At which biaxial strain in the (0001) plane does the mean nearest-neighbour distance of Mg4Zn3O7 (R-3m) come to 2.084 Å, give or take 0.002 Å? We answer this with PBEsol runs in VASP 6.6.1. The available settings are limited to -3, -2, -1 and 0 %, and the answer must be sought among these.

We started at 0 % and got 2.110 Å.

−1 % is the next setting to try, since the current value is too high and stretching a crystal usually moves its atoms apart. It comes out at 2.100 Å.

A straight line through the last two runs hits the target at about −2.6 %. The nearest available setting is −3 %, which gives 2.080 Å.

Since −3 % and −1 % bracket the target, −2 % is next. Result: 2.090 Å.

Neither −3 % nor −2 % gets within the tolerance of the target, although 2.084 Å lies between their results and the two settings are neighbours. The nearer one is −3 %, with 2.080 Å. A straight line through both results crosses 2.084 Å at about −2.6 %.